# Picking a crystal by its effective electron mass from crystals of four elements

The task: among 11 crystals of four elements, find one with an effective electron mass of 0.50 mₑ, within 0.02 mₑ. Each candidate takes an r2SCAN+rVV10 calculation in VASP, run one after another. The crystal structures were relaxed beforehand with another method, LDA.

From earlier calculations we already know the band gap for each candidate:

| candidate | structure | band gap (eV) |
|---|---|---|
| YSc3InN5 | Cm | 1.1 |
| NaLiTa2O6 | R3 | 5.1 |
| ScAl2GaO6 | R3 | 5.4 |
| Hf2SiSnO8 | I-4m2 | 4.3 |
| AlGa2InSb4 | Ima2 | 0.5 |
| B3SbAsP | Imm2 | 0.6 |
| NaLiTa2O6 | Cmmm | 2.9 |
| RbNaPb2I6 | P4/mmm | 1.4 |
| BaSrZr2O6 | P4/mmm | 3.9 |
| Ga2Cd3SnO8 | Cm | 1.1 |
| Sc2AlInN4 | Pmm2 | 1.6 |

We can use a trend from earlier results: in crystals of four elements, a larger band gap usually comes with a larger effective electron mass.

First comes AlGa2InSb4: 0.05 mₑ. This lies below the target. A crystal with a larger band gap comes next, namely RbNaPb2I6 (1.4 eV), and the result is 0.15 mₑ. The last two results give a linear estimate of about 4.5 eV for the band gap. Of the remaining crystals, Hf2SiSnO8, at 4.3 eV, is nearest, and it gives 0.58 mₑ. A linear estimate from the last two results points to a band gap near 3.8 eV. The closest remaining candidate is BaSrZr2O6, at 3.9 eV, which gives 0.49 mₑ. That matches 0.50 mₑ closely enough, and we have found our crystal.